This section looks for the biaxial strain in the (0001) plane at which the strain normal to the plane of Zr5C2N3 (R-3m) is 1.58 %, within 0.20 %. All runs use PBEsol in VASP 6.6.1. Calculations can be carried out only at the following settings: -2.4, -1.2, +1.2 and +2.4 %.

A first run at +2.4 % yields -1.51 %. It is known that a crystal that is stretched in a plane usually gets thinner across it. With the current value too low, the search moves to +1.2 %, and the run returns -0.76 %. Drawing a straight line through the last two results points to about -2.5 %. At -2.4 %, the nearest setting available, the result is 1.63 %. The search is complete, since this value is within the tolerance.